**Search over biaxial strain in the (001) plane for a target in-plane stress in GaInSb2 (P-4m2)**

This section determines the biaxial strain in the (001) plane at which GaInSb2 (P-4m2) has an in-plane stress of 0.6 GPa, within 0.1 GPa, using PBE+D3(BJ) in VASP. Calculations can only be run at -1, -0.5, +0.5 and +1 %.

With the first setting, +0.5 %, the value is 0.3 GPa.
It is known that more stretching needs more tensile stress. As the current value is too low, the next setting is +1 %, and it gives 0.6 GPa.
With this, the search is complete after two runs.